### Finding the biaxial strain in the (100) plane that gives RbLaSn2O6 (P4/mmm) its wanted minimum direct gap

For RbLaSn2O6 (P4/mmm), we search for the biaxial strain in the (100) plane that brings the minimum direct gap to 1.59 eV, within 0.02 eV. Each run uses PBEsol+D3 in GPAW 26.7.0. We use crystal structures that PBEsol relaxed beforehand. Only the settings -0.75, 0, +0.75 and +1.5 % are available for a run, and the search stays within them.

Starting at 0 %, we find 1.85 eV.

This is too high, and a single run does not show which way to go. A second run at +1.5 % gives 1.59 eV.

With 1.59 eV at +1.5 %, the result lies close enough to 1.59 eV, and the search ends after two runs.